### Tuning the mean nearest-neighbour distance of Ti3Au (Pm-3n) by biaxial strain in the (001) plane

This search looks for the biaxial strain in the (001) plane that brings the mean nearest-neighbour distance of Ti3Au (Pm-3n) to 2.587 Å. A deviation of up to 0.002 Å is accepted. All runs use PET-MAD-S 1.6 in UPET 0.3.1. Only the settings -2, -1, 0, +1 and +2 % were available for the runs.

The starting point is 0 %. It gives 2.626 Å. The value obtained so far is too high. Since stretching a crystal usually moves its atoms apart, the search moves to -2 %. This run gives 2.588 Å. This is close enough to the target value of 2.587 Å. The search therefore ends.